Calculations with PBEsol in VASP 6.6.1 are used to find, among 10 crystals that contain silicon, one with a mean nearest-neighbour distance of 2.48 Å within 0.03 Å. Each calculation treats a single candidate.

The mean atomic mass of each candidate is already known and is listed in the following table.

```json
[
  {"candidate": "SiGe2PbN4O2", "structure": "P1", "mean atomic mass (u)": 47},
  {"candidate": "HgPtSi2", "structure": "P-3m1", "mean atomic mass (u)": 113},
  {"candidate": "SiGe6Sn", "structure": "P3m1", "mean atomic mass (u)": 73},
  {"candidate": "NiIr3Si8", "structure": "R-3m", "mean atomic mass (u)": 72},
  {"candidate": "Ni3Si5P", "structure": "P3m1", "mean atomic mass (u)": 39},
  {"candidate": "Co2PdRuSi8", "structure": "Pmmm", "mean atomic mass (u)": 46},
  {"candidate": "KAlSiO4", "structure": "P31c", "mean atomic mass (u)": 23},
  {"candidate": "TiNb2Si2", "structure": "P4/mbm", "mean atomic mass (u)": 58},
  {"candidate": "HfPtSi", "structure": "half-Heusler", "mean atomic mass (u)": 134},
  {"candidate": "Si8Ge5C", "structure": "R3m", "mean atomic mass (u)": 43}
]
```

Among crystals that contain silicon, a higher mean atomic mass has mostly gone with a larger mean nearest-neighbour distance in earlier results, and the choice is made accordingly.

The first calculation, for SiGe2PbN4O2, yields a mean nearest-neighbour distance of 1.77 Å.

Being below the target, the result points to a crystal with a higher mean atomic mass. For HgPtSi2, with 113 u, the calculation gives 2.54 Å.

This is too high, so a crystal with a lower mean atomic mass is taken next: SiGe6Sn, with a mean atomic mass of 73 u. It gives 2.47 Å.

Since this crystal matches the target of 2.48 Å, the search concludes with it.